### LiInO2 (I4_1/amd): biaxial strain in the (001) plane required for a target minimum direct gap

We seek the biaxial strain in the (001) plane at which the minimum direct gap of LiInO2 (I4_1/amd) reaches 2.402 eV within 0.008 eV, using calculations with PBEsol in VASP. Calculations are available only at -2.4, -1.2, 0, +1.2 and +2.4 %.

The first run, at 0 %, gives 2.538 eV.
The value is too high. Since a single run gives no direction, a second run follows at -2.4 %, giving 2.573 eV.
Since the last step went the wrong way, +2.4 %, on the other side, comes next and gives 2.404 eV.
The result matches the target of 2.402 eV within tolerance, and no further runs are needed.